Target density within crystals that contain tungsten

Using PBE in VASP, candidates from 13 crystals that contain tungsten are calculated one after another until one has a density of 5.142 g/cm³, within 0.300 g/cm³. The candidates and their known mean atomic masses:

```
candidate,mean atomic mass (u)
ZrRu2W (P4/mmm),119.30
WMo3N2 (Imm2),83.28
NbWSi3Ge (Cm),72.27
ZrTi2WSi4 (Pmm2),60.39
CrWO6 (P4/n),41.48
WSe3 (P4/ncc),105.19
Nb2WCN2 (Ima2),68.28
TaW2O8 (Cmmm),61.51
WAs2 (I4/mmm),111.23
WP (wurtzite),107.41
Ta2W2CN3 (P3m1),97.95
WMo3N4 (P-6m2),65.96
CrWP4 (Cm),59.96
```

Among crystals that contain tungsten, a higher mean atomic mass has mostly gone with a higher density in earlier results, and the choice follows this.

1. Calculated first, ZrRu2W has a density of 12.003 g/cm³.
2. That is too high, so a crystal with a lower mean atomic mass is next: ZrTi2WSi4, at 60.39 u. It gives 6.312 g/cm³.
3. A linear estimate gives a mean atomic mass of about 48.28 u. The closest remaining candidate is CrWO6, at 41.48 u, with 4.852 g/cm³.

The match to 5.142 g/cm³ identifies this crystal as the one sought. Three runs were made in all.